Pressure as a route to a target lattice parameter a in CdTe (zinc blende)

Which pressure gives CdTe (zinc blende) a lattice parameter a of 6.15 Å, within 0.02 Å, is determined here by calculations with Stillinger-Weber in LAMMPS. Runs could be performed at 0, 1.5, 3 and 6 GPa and at no other settings.

The first run, at 0 GPa, gives 6.51 Å. Here the value was too high, and pressure usually shortens the lattice parameters. The next setting chosen on that basis was 1.5 GPa, giving 6.40 Å. On a straight line through the two latest results, the target falls at about 4.9 GPa, and the run at 6 GPa, the nearest available setting, gives 6.15 Å. That result is within the tolerance, and no further runs were needed.